Among 10 films with (001) faces that contain oxygen, a crystal with an electron affinity of 4.934 eV, within 0.100 eV, is sought. The candidates are calculated individually with PBEsol in Quantum ESPRESSO 7.5. Earlier calculations provide the band gap for every candidate, as given in the following table.

```
candidate	crystal structure	film	band gap (eV)
RbTcO4(001)	I4_1/a	9.8 Å	3.613
TaAlO4(001)	C2/m	12.3 Å	3.877
TaNO(001)	C2/m	19.2 Å	1.673
NiWO4(001)	P2/c	7.4 Å	0.276
PbO2(001)	rutile	3.4 Å	1.121
TiGeO4(001)	P-42_1m	11.8 Å	1.579
Si5Se2O8(001)	–	9 Å, Se at the surface	2.376
BaWO4(001)	I4_1/a	12.5 Å	4.593
TeO2(001)	P4_32_12	5.6 Å	1.174
SrCaPdO3(001)	–	13 Å, Ca at the surface	0.459
```

Earlier results for films with (001) faces that contain oxygen show that those with a larger band gap mostly have a smaller electron affinity. This relation guides the choice of the next candidate.

The search starts with TiGeO4(001), and the result is 4.316 eV.

The value lies below the target. Moving to a smaller band gap, the next choice is PbO2(001) (band gap: 1.121 eV), with the result 6.704 eV.

Since the value exceeds the target, the next candidate has a larger band gap. This is TeO2(001) (1.174 eV), which yields 4.798 eV.

The search is concluded without success. On the evidence so far, and following the rule that directed the search, a band gap between 1.121 eV and 1.174 eV would be required. No candidate yet untried lies in that interval. The result nearest to it was 4.798 eV, obtained for TeO2(001).